Calculations with PBE+D3 in CP2K are run on 11 crystals of three elements in turn. The aim is a bulk modulus of 32 GPa. The tolerance is 4 GPa.

The following table lists the mean nearest-neighbour distance of each candidate. These values come from earlier calculations.

```
candidate  structure  mean nearest-neighbour distance (Å)
ZnSnBr6           R3                                 2.65
Lu2BiAs         R-3m                                 2.92
CdSnN2         P-4m2                                 2.15
Cs2IBr        P4/mmm                                 3.91
Mg3ZnSe4       Pm-3m                                 2.74
Ca4SbAs         I4mm                                 3.07
LuGa3O6           Cm                                 1.91
Ca3PbO         Pm-3m                                 2.62
Hg3SeS2           C2                                 2.44
GaAlP2        P4/mmm                                 2.54
Ga4SbP3        P-43m                                 2.43
```

Earlier results cover crystals of three elements. They show that a larger mean nearest-neighbour distance mostly comes with a lower bulk modulus. The workflow uses this to pick candidates. The first calculation is for LuGa3O6. The bulk modulus is 141 GPa. This result is too high. The next candidate therefore has a larger mean nearest-neighbour distance. It is Ca4SbAs, with a mean nearest-neighbour distance of 3.07 Å. Its result is 37 GPa. The target is lower than this result. The next choice is Cs2IBr, whose mean nearest-neighbour distance is larger, at 3.91 Å. It gives 12 GPa. The search is complete, and it did not find the wanted crystal. Its mean nearest-neighbour distance should fall between 3.07 Å and 3.91 Å, given the results and the rule used to choose candidates. No remaining candidate falls there. The closest result, 37 GPa, belongs to Ca4SbAs. This took three runs in all.